## Tuning the mean nearest-neighbour distance of ZnS (zinc blende) by biaxial strain in the (001) plane

Using Stillinger-Weber in LAMMPS, we search for the biaxial strain in the (001) plane at which ZnS (zinc blende) has a mean nearest-neighbour distance of 2.341 Å, to within 0.001 Å. Calculations are available only at -1, -0.5, 0, +0.5 and +1 %.

The first run, at -1 %, gives 2.336 Å. The value so far is too low. Since stretching a crystal usually moves its atoms apart, the next run used -0.5 %, which gave 2.338 Å. The direction was correct but the step too small. The run at 0 %, beyond the last one, yields 2.341 Å. This value falls within the tolerance, and no further runs are needed.

The runs described above are listed below in the order in which they were made.

```
strain (%)  mean nearest-neighbour distance (Å)
-1                                        2.336
-0.5                                      2.338
0                                         2.341
```